Question: which of these 12 crystals that contain sodium reaches a formation energy of -1.883 eV/atom, within 0.040 eV/atom? I answer it by calculating candidates one by one with RPA@r2SCAN in VASP. I took the crystal structures from earlier relaxations with HSE06. The table lists the mean atomic mass, which I already have for all candidates.

```
candidate                  mean atomic mass (u)
KNaNb2O6 (P4/mmm)                            34
KNaTa2O6 (P4/mmm)                            52
KNaTaNbO6 (Pmmm)                             43
NaSr2AuO4 (P4/mmm)                           57
NaLiTa2O6 (R3)                               49
NaNbO3 (P4mm)                                33
NaGaO2 (R-3m)                                31
NaLi3C2O6 (P-3m1)                            14
NaScO2 (R-3m)                                25
NaNbO3 (cubic perovskite)                    33
NaN3 (R-3m)                                  16
Na2CO3 (P6_3/mmc)                            18
```

In earlier results for crystals that contain sodium, the formation energy is mostly lower when the mean atomic mass is higher. This tells me which candidate to try.

For KNaTaNbO6, my first candidate, I obtain -2.750 eV/atom. To bring the value up I need a lower mean atomic mass, so I calculate NaGaO2 (31 u) and find -2.105 eV/atom. The straight line through the last two results crosses the target at a mean atomic mass of about 27 u. I therefore calculate NaScO2 (25 u), which gives -2.869 eV/atom. The result for NaScO2 moved away from the target, against the rule of thumb. So the mean atomic mass is not all that counts, and I continue the search. Since that falls short, I pick NaLi3C2O6, with the lower mean atomic mass of 14 u. Its result is -1.842 eV/atom. A straight line through the last two results puts the target at a mean atomic mass of about 14 u. Of the crystals left, NaN3 comes nearest (16 u), and it gives 0.022 eV/atom. Contrary to the rule of thumb, NaN3 brings me further from the target. I note that the mean atomic mass is not all that counts and carry on. To bring the value down I need a higher mean atomic mass, so I calculate Na2CO3 (18 u) and find -1.878 eV/atom. That matches the target of -1.883 eV/atom within the tolerance, so I stop here.